A target density for YSc2InN4 (P4mm) and the pressure that yields it

At which pressure does the density of YSc2InN4 (P4mm) reach 5.83 g/cm³, within 0.01 g/cm³? We answer this with calculations using PBE in ABINIT. Only a fixed set of settings is available. These are 0, 2.5, 5 and 7.5 GPa.

The first setting tried is 7.5 GPa. It yields 5.91 g/cm³.

The result so far is too high. We know that pressure raises the density. So the next run uses 2.5 GPa. It gives 5.75 g/cm³.

The last two runs give a linear estimate of about 5.0 GPa. The nearest available setting is 5 GPa. There we get 5.83 g/cm³.

The result agrees with 5.83 g/cm³ within the tolerance. The search ends after three runs.